To determine the biaxial strain in the (0001) plane that gives MgZnO2 (R3m) a maximum zone-centre phonon frequency without LO shift of 634.4 cm⁻¹ (within 1.0 cm⁻¹), I performed calculations with rigid-ion Morse in LAMMPS 22 Jul 2025. The available data are limited to the settings -0.75, 0, +0.75 and +1.5 %.

I started the search at 0 %, where the value comes out as 647.4 cm⁻¹. As the value is too high and its dependence on the setting is not yet known, I made a second run at -0.75 %. It gives 654.5 cm⁻¹. On a linear estimate from the last two runs, the target lies at about +1.37 %. The next run was therefore at +1.5 %, which is as close as the settings allow, and it gives 634.5 cm⁻¹. With this result inside the tolerance, no further runs are needed. The search took three runs.